Target: a mean nearest-neighbour distance of 2.760 Å for SrZnCdAs2 (P3m1), within 0.002 Å, reached by adjusting the biaxial strain in the (0001) plane. Method: PBEsol, in VASP 6.6.1. We can perform runs at 0, +1, +2 and +3 %, but at no other settings.

At 0 %, the starting point, the calculation gives 2.725 Å.

So far the result is too low. It is known that stretching a crystal usually moves its atoms apart. The search therefore continues with +2 %, and the calculation returns 2.759 Å.

This value satisfies the tolerance, so the protocol stops at this point.